To find the pressure at which the electronic permittivity of GaP (wurtzite) comes to 10.231 (within 0.005), I ran PBEsol+D4 calculations in the unnamed code. Runs were only possible at 0, 0.5, 1, 1.5 and 2 GPa, so the answer is limited to those points.

At 0 GPa, the first calculation comes out at 10.279.

With the first run at the end of the range already too high, the search could only move one way. Running 1 GPa gave 10.229.

That matches 10.231 within tolerance, so the search is done.

Between the runs, an interpolation puts exactly 10.231 at roughly 0.960 GPa.